**Finding the share of N replaced by P at which YN (rock salt) reaches a target Young's modulus**

At what share of N replaced by P does YN (rock salt) reach a Young's modulus of 143.0 GPa, within 3.0 GPa? Calculations with PET-OMat-S in UPET can answer that, as follows. Runs can be set up at 0, 25, 50, 75 and 100 %, but not at any setting other than these.

Starting at 100 %, the calculation gives 136.3 GPa.

The first run used a setting at one end of the range, and its value came out too low. That leaves only the settings on one side, so the next run uses 75 %. It gives 149.0 GPa.

Between the neighbouring settings 75 % and 100 % the result passes through 143.0 GPa, but neither run lands within tolerance, so no setting qualifies. The nearest is 75 %, giving 149.0 GPa. A linear estimate between the two places the target near 87 %.